Selection of a crystal with a required density from crystals that contain boron

Which of 11 crystals that contain boron has a density of 8.63 g/cm³, to within 0.30 g/cm³? Candidates are calculated one after another with r2SCAN in the unnamed code.

Each candidate is listed below with its previously known mean atomic mass.

```
candidate,structure,mean atomic mass (u)
B3H5,Cmc2_1,4.7
InB3As4,Cm,55.9
BAs,zinc blende,42.9
CeCr2B2C,P4/mmm,46.3
Pb2B,P6_3/mmc,141.7
BN,R3m,12.4
BBi,zinc blende,109.9
InBBi2,P-4m2,135.9
InB3As4,Pmm2,55.9
In2BAs3,P3m1,77.5
Al3BSb4,Cm,72.3
```

Previous results for crystals that contain boron suggest that the density is mostly higher when the mean atomic mass is higher, and the candidates are chosen accordingly.

The search begins with InB3As4 (Cm), for which the calculated density is 5.48 g/cm³. Too low. The search turns to BBi, whose mean atomic mass of 109.9 u is higher, and finds 8.82 g/cm³. The deviation from the target is within the tolerance, which identifies this crystal as the one sought.